The net spin moment per atom of FePt (P4/mmm) should come to 1.819 μB (tolerance 0.008 μB). The thickness of a film with (101) faces is varied, and each setting is calculated with PBEsol in VASP. Runs can be done only at 4.4, 6.5, 8.7 and 10.9 Å.

Beginning with 6.5 Å, the value comes out at 1.678 μB. Since the value is too low and the trend is unknown, a test run follows at 8.7 Å: 1.664 μB. The result moved the wrong way. At 4.4 Å, on the other side, it is 1.815 μB. Close enough to 1.819 μB. Stopped after three runs.